### Ba2CaMoO6 (Fm-3m): biaxial strain in the (001) plane required for a given minimum direct gap

The biaxial strain in the (001) plane is sought at which Ba2CaMoO6 (Fm-3m) has a minimum direct gap of 2.151 eV (tolerance 0.005 eV). Runs are done with PBE in VASP 6.6.1. The available settings are limited to -3, -1.5, 0, +1.5 and +3 %, and no runs are possible in between.

Run 1 at -3 %: 2.211 eV. With 0 %, the next run gives 2.152 eV. This follows from the first run, which used the outermost setting and returned a value that was too high, so only one side of the range was left to search. The search ends here, since the result is close enough to the target. Total: two runs.